To find the biaxial strain in the (0001) plane that brings the density of Si7Ge (R3m) to 2.750 g/cm³ within 0.009 g/cm³, runs with Tersoff in LAMMPS are made at several settings. Runs could be performed at -4.5, -3, -1.5 and 0 % and at no other settings.

Starting at -3 %, the value obtained is 2.871 g/cm³. Here the value was too high, and stretching a crystal usually lowers its density. The next setting chosen on that basis was 0 %, giving 2.748 g/cm³.

The result falls within the tolerance, which concluded the search. For exactly 2.750 g/cm³, interpolation between the runs suggests about -0.05 %.